The strain along [1-100] under uniaxial stress is sought at which the volume per atom of AlGaIn2O6 (R3) comes to 10.636 Å³ (tolerance 0.005 Å³). Method: PBEsol in VASP. Runs can be made at -2.25, -1.5, -0.75 and 0 % only.

Start at 0 %, which gives 10.646 Å³.

Stretching a crystal usually gives it more volume. With the value too high, the search moves to -0.75 %, which gives 10.619 Å³. Between neighbouring settings -0.75 % and 0 % the result passes 10.636 Å³ without coming within the tolerance. Best: 0 %, 10.646 Å³. Interpolated estimate: about -0.28 %.